An effective hole mass of 1.042 mₑ, within 0.050 mₑ, is sought among 12 crystals that contain scandium. Candidates are calculated one after another with PBEsol in CP2K 2026.2. The table lists the candidates with their band gap. The values come from earlier calculations.

| candidate | band gap (eV) |
|---|---|
| LaScAl2O6 (P-3m1) | 3.52 |
| ScAl2GaN4 (Cm) | 2.90 |
| Sc2AlGaN4 (P2/m) | 1.06 |
| LuScS3 (R-3c) | 1.36 |
| Sc3Al2InN6 (Cm) | 0.65 |
| ScAlCu2O4 (P-3m1) | 1.71 |
| ScAgO2 (R-3m) | 2.03 |
| ScInN2 (R3m) | 1.24 |
| ScBiSO2 (Cmcm) | 1.37 |
| La3YSc4O12 (Im-3m) | 2.52 |
| ScGa2InS6 (P-3m1) | 0.44 |
| ScAlIn2N4 (R-3m) | 1.67 |

For crystals that contain scandium, earlier results link a larger band gap with a larger effective hole mass in most cases. The choice of the next candidate followed this rule. The first candidate is ScAl2GaN4. Its effective hole mass is 1.632 mₑ. The result is too high. The next crystal, ScAlCu2O4, has a smaller band gap of 1.71 eV. It yields 1.320 mₑ. A straight line through the last two results puts the target at a band gap of about 0.65 eV. Of the remaining candidates, Sc3Al2InN6 comes nearest, with 0.65 eV. It gives 0.361 mₑ. A straight line through the two latest results points to a band gap near 1.40 eV. ScBiSO2 has a band gap of 1.37 eV, the closest among those left. The result is 1.073 mₑ. This crystal is the one sought. The search needed four runs in total.